Target for this search: a maximum zone-centre phonon frequency without LO shift of 666.20 cm⁻¹, within 20.00 cm⁻¹, among 11 crystals of space group C2/m. The candidates are calculated one by one with SevenNet-l3i5 in SevenNet 0.13.0.

As a guide, the mean atomic mass of each candidate is tabulated below.

```
candidate   mean atomic mass (u)
Sc3In2N5                      43
Li2Al3AuO6                    32
Li2Al3AgO6                    25
ScGaO3                        33
Li2Al3CuO6                    21
VWSi4                         58
IrGe                         132
Ga6FeMo                       71
Hg4SeS3                      122
Ca2ZrTeO6                     39
Zr6P5C                        60
```

For crystals of space group C2/m, previous results indicate that the maximum zone-centre phonon frequency without LO shift is mostly lower when the mean atomic mass is higher. This is used to order the candidates.

Starting with IrGe, the result was 256.00 cm⁻¹.

As the value is too low, the search moved to a lower mean atomic mass, choosing VWSi4 (58 u). The calculation gave 432.27 cm⁻¹.

Too low. Following the rule of thumb, Li2Al3CuO6 was chosen next for its lower mean atomic mass of 21 u, and it gave 715.75 cm⁻¹.

Drawing a straight line through the previous two results pointed to a mean atomic mass of about 27 u. Among those left, Li2Al3AgO6 (25 u) was closest. Its result was 679.15 cm⁻¹.

The result matches the target of 666.20 cm⁻¹, so this is the crystal that was looked for. The search took four runs.